**Finding a crystal with a chosen volume per atom among crystals of space group P2_1/c**

We have 12 crystals of space group P2_1/c and want the one whose volume per atom is 22.7 Å³, give or take 0.5 Å³. Each candidate is calculated separately with LDA in SIESTA. Here are the candidates with their mean atomic mass, which is known beforehand.

<table>
<tr><th>candidate</th><th>mean atomic mass (u)</th></tr>
<tr><td>ZrO2</td><td>41</td></tr>
<tr><td>TiO2</td><td>27</td></tr>
<tr><td>ZnNiS4</td><td>42</td></tr>
<tr><td>YNbO4</td><td>41</td></tr>
<tr><td>CuIrAs2I2</td><td>110</td></tr>
<tr><td>SnSiO4</td><td>35</td></tr>
<tr><td>ZrS2</td><td>52</td></tr>
<tr><td>PdPtTe4</td><td>135</td></tr>
<tr><td>IrP2</td><td>85</td></tr>
<tr><td>WO2</td><td>72</td></tr>
<tr><td>CdP4</td><td>47</td></tr>
<tr><td>Sn3O4</td><td>60</td></tr>
</table>

For crystals of space group P2_1/c, previous results suggest that the mean atomic mass and the volume per atom tend to rise together. So a candidate with a higher mean atomic mass is likely to have a larger volume per atom as well.

Starting with ZrO2, the result is 11.4 Å³.

That is too low, so the next candidate should have a higher mean atomic mass: CuIrAs2I2, with 110 u. It gives 20.7 Å³.

The linear estimate through the last two runs is a mean atomic mass near 125 u. The best match left is PdPtTe4, with 135 u, giving 23.8 Å³.

So the search ends without a hit. Going by the results so far and the rule that guided the search, the crystal we want should have a mean atomic mass between 110 u and 135 u, but none of the candidates left untried falls in that window. The closest we got was PdPtTe4's, at 23.8 Å³, after three runs.